The objective is to find, among 12 crystals that contain bromine, a crystal whose band gap is 4.6 eV within 0.2 eV. Each candidate is calculated separately with revPBE+D3(BJ) in CP2K 2026.2. Earlier calculations provide the formation energy for each candidate. These values are given in the following table.

| candidate | structure | formation energy (eV/atom) |
|---|---|---|
| CsLiBr2 | P4/nmm | −1.9362 |
| Rb2GeSnIBr5 | Pmmm | −1.3536 |
| Rb2SnPbBr6 | P4/mmm | −1.4477 |
| CsPbBr3 | cubic perovskite | −1.5396 |
| Rb2SnPbIBr5 | Pmmm | −1.4107 |
| SrHgPBr | Pmm2 | −0.9036 |
| BaSbBr | Fmmm | −1.3521 |
| Rb2CdSnIBr5 | Pmmm | −1.4143 |
| CsPbI2Br | P4/mmm | −1.4089 |
| Cs2Li2BrCl3 | P-4m2 | −2.0478 |
| K3BrCl2 | P-6m2 | −2.1025 |
| CsPbI2Br | Pmmm | −1.3964 |

The selection relies on a trend seen in earlier results for crystals that contain bromine: those with a higher formation energy mostly have a smaller band gap. The first candidate is SrHgPBr, whose band gap comes out as 0.4 eV. To raise the result, the next crystal has a lower formation energy: CsPbBr3, at −1.5396 eV/atom. Its calculation gives 1.6 eV. Since the result falls short of the target, the next candidate should have a lower formation energy. This is K3BrCl2 (−2.1025 eV/atom), which gives 4.6 eV. This crystal meets the target of 4.6 eV within the tolerance and is the one sought.